Which of 9 films that contain gallium has an electron affinity of 4.098 eV, within 0.070 eV? The electron affinity is calculated for one candidate at a time, with PBEsol in VASP.

The band gap of each candidate, known from earlier calculations, is listed in the following table.

\begin{tabular}{lrrr}
\hline
candidate & crystal structure & film & band gap (eV) \\
\hline
Al3Ga2Sb5(100) & C2 & 9.7 Å & 0.50 \\
Ga2InN3(110) & Cmc2\_1 & 9.9 Å & 1.04 \\
Ga3Sb2As(110) & Cmc2\_1 & 8.3 Å & 1.07 \\
GaIn2Sb3(010) & Imm2 & 13.5 Å & 0.26 \\
Ga4BN5(10-10) & – & 14 Å, B at the surface & 1.88 \\
ScAlGaN3(110) & I4mm & 8.6 Å & 1.55 \\
Ga4CdSb4S(11-20) & R3m & 4.3 Å & 1.16 \\
ScGaN2(010) & Pmc2\_1 & 5.9 Å & 1.60 \\
GaIn2As3(100) & Imm2 & 6.3 Å & 0.32 \\
\hline
\end{tabular}

Earlier results for films that contain gallium show that those with a larger band gap mostly have a smaller electron affinity. This was used to guide the choice of candidates.

For the first candidate, GaIn2Sb3(010), a value of 4.188 eV is found. With the result too high, GaIn2As3(100) is taken next, as its band gap of 0.32 eV is larger. It gives 4.620 eV. For GaIn2As3(100), the value moves away from the target, which shows that the band gap is not the only factor. The search is continued nonetheless. A crystal with a larger band gap is required, as the last value is too high. Al3Ga2Sb5(100), whose band gap is 0.50 eV, yields 4.121 eV. The target of 4.098 eV is matched within the tolerance by this crystal, and the search was closed after three runs.